Which of 12 crystals of space group R3m attains a minimum direct gap of 0.7 eV, within a tolerance of 0.1 eV? Candidates are calculated in turn, at the r2SCAN level in the unnamed plane-wave code. Earlier calculations give the volume per atom of each candidate, as listed in the table below.

```
candidate  volume per atom (Å³)
InB3Sb2P2                18.216
ZnHgSeS                  24.285
ZnSe                     22.747
MgZnSe2                  24.483
CaTiO3                   11.570
AgSbSeS                  22.534
Al3GaInN5                11.593
ScZnAlO4                 10.781
CaInAsSe                 31.869
ZnO                      11.806
ZrHf2GeO8                10.406
Si4GeC5                  10.641
```

In earlier results for crystals of space group R3m, the volumes per atom and minimum direct gaps have mostly moved in opposite directions, a larger volume per atom usually meaning a smaller minimum direct gap. The selection follows this pattern.

First in line is CaTiO3, with a calculated minimum direct gap of 3.4 eV. The value lies above the target, and MgZnSe2, whose volume per atom of 24.483 Å³ is larger, is tried next. The result is 2.2 eV. As the result exceeds the target, the next candidate should have a larger volume per atom. CaInAsSe, with 31.869 Å³, yields 0.8 eV. As the value lies within the tolerance of the target, this crystal is the one sought, found after three runs.